**Setting the volume per atom of Sc4InN5 (I4/m) by biaxial strain in the (001) plane**

At what biaxial strain in the (001) plane does the volume per atom of Sc4InN5 (I4/m) come to 11.60 Å³, to within 0.02 Å³? I looked for it with PET-OMat-S, run in UPET. Any run would have to use one of -1.5, -0.75, 0, +0.75 and +1.5 %.

Starting at 0 %, I got 11.83 Å³. The current value is too high. The relevant fact here is that stretching a crystal usually gives it more volume. Following it, the next setting is -1.5 %. That run gives 11.59 Å³. That result meets the target within the tolerance. No further runs are needed.